Adjusting biaxial strain in the (001) plane to reach a set minimum direct gap for PbTe (rock salt)

This section looks for the biaxial strain in the (001) plane at which the minimum direct gap of PbTe (rock salt) is 0.60 eV, within 0.01 eV. All runs use PBEsol in FLEUR MaX-R8.1. The accessible settings are limited to -2, -1, 0, +1 and +2 %, and no intermediate values can be run.

Starting at 0 %, the result is 0.65 eV.

A second run at -2 % is needed, as the value is too high and one point does not show the direction. It gives 0.53 eV.

The last two runs, joined by a straight line, put the target near -0.8 %. -1 % is the closest available setting and gives 0.60 eV.

This meets the target of 0.60 eV within the tolerance, and no further runs are needed after three runs.